The strain along [100] under uniaxial stress is varied until the mean nearest-neighbour distance of Zn4Hg4Se3S5 (Cm) lies within 0.0004 Å of 2.4032 Å. The mean nearest-neighbour distance is obtained with PBEsol in VASP. Only the settings 0, +1, +2 and +3 % are available for calculation.

The first run, at 0 %, gives 2.4007 Å. The last result was too low. The relevant physical fact is that stretching a crystal usually moves its atoms apart. Accordingly, +2 % was chosen next. This run gave 2.4061 Å.

A linear estimate from the last two runs places the target near +0.9 %. The run at +1 %, the nearest available setting, gives 2.4032 Å. The target is met within the tolerance. The search ends with this run.